Using PBEsol in GPAW 26.7.0, I look for the pressure at which the mean nearest-neighbour distance of CaMg2Sb2 (P-3m1) equals 2.8672 Å, within 0.0030 Å. For this exercise, runs are possible at 0, 1, 2 and 3 GPa only.

Starting at 0 GPa, I obtain 2.9135 Å. The current result is too high. I use the fact that pressure usually brings the atoms closer together to choose the side, and run 2 GPa. The result is 2.8772 Å. I fit a straight line to the last two runs and read off about 2.6 GPa. The run at 3 GPa, the nearest available setting, gives 2.8613 Å. The search ends without a match. The target of 2.8672 Å lies between the results for 2 GPa and 3 GPa, which are neighbours, yet both miss the tolerance. I report 3 GPa as the closest, with 2.8613 Å. Interpolating linearly between the two gives about 2.6 GPa.